This section describes a search over 10 crystals that contain arsenic. The target is a density of 4.592 g/cm³, with a tolerance of 0.080 g/cm³, and each density is computed with PBE in VASP 6.6.1, one candidate at a time.

Each candidate's mean atomic mass is already available and is shown in the table.

\begin{tabular}{lrr}
\hline
candidate & structure & mean atomic mass (u) \\
\hline
Ga2In5As3P4 & R3m & 75.9 \\
AlGaIn2As4 & R3m & 78.3 \\
AlIn2As2P & I-4m2 & 72.9 \\
Rb3As5O9 & P31m & 45.6 \\
NaLiAs2F12 & R-3m & 25.5 \\
Ba8Sb2AsP & Amm2 & 120.7 \\
AsTe & rock salt & 101.3 \\
Ga3In2Sb2As3 & Imm2 & 90.7 \\
Al2Ga2InAsP4 & Cm & 50.7 \\
Al2In2As3P & Fmm2 & 67.4 \\
\hline
\end{tabular}

For crystals that contain arsenic, earlier calculations show that the density is mostly higher where the mean atomic mass is higher. We made use of this trend when choosing candidates. The search begins with AlGaIn2As4. Its density is 4.892 g/cm³. To bring the value down, we take AlIn2As2P, which has a lower mean atomic mass (72.9 u). This gives 4.590 g/cm³. This is within the tolerance of the target value, so this crystal is the one we wanted and no further candidates need to be checked.